Adjusting the strain along [100] under uniaxial stress to reach a wanted volume per atom in W3Mo5 (Cmm2)

The task is to find the strain along [100] under uniaxial stress that brings the volume per atom of W3Mo5 (Cmm2) to 15.97 Å³, within 0.02 Å³. Each run is a calculation with PET-OMat-S in UPET 0.3.1. The allowed settings are 0, +1.2, +2.4 and +3.6 %, and no others.

The first run is at 0 %. It gives 15.94 Å³. We have a value that is too low. It is known that stretching a crystal usually gives it more volume. That points the search toward +2.4 %. With +2.4 % we obtain 16.12 Å³. The results at 0 % and +2.4 % bracket the target. The next run is at +1.2 %, between the two. This gives 16.03 Å³. We cannot hit 15.97 Å³ with any available setting. The two neighbours 0 % and +1.2 % bracket it, but both fall outside the tolerance. The closer one is 0 %, which gives 15.94 Å³. By linear interpolation, the target corresponds to about +0.4 %.